### Finding a suitable Young's modulus among crystals of four elements

Among 11 crystals of four elements, we search for one whose Young's modulus equals 50.14 GPa to within 5.00 GPa. Each candidate is calculated in turn with LDA in SIESTA.

The mean nearest-neighbour distance of every candidate is already known from earlier calculations and is collected below.

```
candidate    structure  mean nearest-neighbour distance (Å)
Al4TeSe2S          R3m                                 2.47
AlCdS2F         P4/mmm                                 2.24
AlCd2AgS4        I-42m                                 2.35
AlCd2AgTe4       I-42m                                 2.68
ZnCd2Hg2Se5       Imm2                                 2.57
NaGa2AgSe4         I-4                                 2.47
AlPbS2F         P4/mmm                                 2.31
AlCd2AgSe4       I-42m                                 2.48
Zn2AlAgS4        I-42m                                 2.30
Mg2ZnCdO4       P4/mmm                                 2.17
Cd2Sn2Se3S         R3m                                 2.82
```

For crystals of four elements, earlier results indicate that the Young's modulus is mostly lower where the mean nearest-neighbour distance is larger. This relation helps in choosing which candidate to try.

We begin with NaGa2AgSe4, for which the calculation gives 29.86 GPa. Being below the target, this result leads us to AlCd2AgS4, which has a smaller mean nearest-neighbour distance of 2.35 Å. The calculation returns 52.65 GPa. Since this result falls within the tolerance, this is the crystal that was sought, found after two runs.